For GaAlAs2 (P-4m2), the biaxial strain in the (001) plane giving a band gap of 0.919 eV, to within 0.020 eV, was sought through a series of calculations with PBE in Quantum ESPRESSO 7.5. Only the settings -2, -1, 0, +1 and +2 % were open to calculation.

The first run, at 0 %, gave 0.853 eV. The value lay below the target. Since a single run gave no direction, a second was made at −1 %, giving 0.888 eV. A linear estimate from the last two runs gave about −1.9 %, and the calculation was therefore made at −2 %, the nearest setting, yielding 0.933 eV. This was within the tolerance, and the search ended.

The runs were entered in the following table in the order in which they were performed.

```
strain (%)  band gap (eV)
0                   0.853
−1                  0.888
−2                  0.933
```